At which biaxial strain in the (100) plane does the electronic permittivity of Li2PdO2 (Immm) reach 5.331, within 0.009? We answer this with PBE calculations in VASP 6.6.1. The accessible settings are restricted to 0, +1, +2 and +3 %.

At +3 %, the result is 5.215.

The first run, at an extreme setting, gave a value too low, so only settings on one side remain. +1 % is next and gives 5.329.

The result lies within tolerance, so the search stops after two runs.